The density of SiGe (P3m1) as a function of biaxial strain in the (0001) plane, with a search for a target value

Here I determine, with PBEsol calculations in VASP 6.6.1, the biaxial strain in the (0001) plane at which SiGe (P3m1) has a density of 3.84 g/cm³ within 0.01 g/cm³. The available settings are -0.8, 0, +0.8 and +1.6 %, and I have no runs between them.

I start at 0 %, which gives 3.90 g/cm³. The value so far is too high. Since stretching a crystal usually lowers its density, I moved to +1.6 %, which gave 3.80 g/cm³. A linear estimate gives about +0.96 %. The nearest setting to that is +0.8 %, where the result is 3.85 g/cm³. This falls within the tolerance, so I ended the search.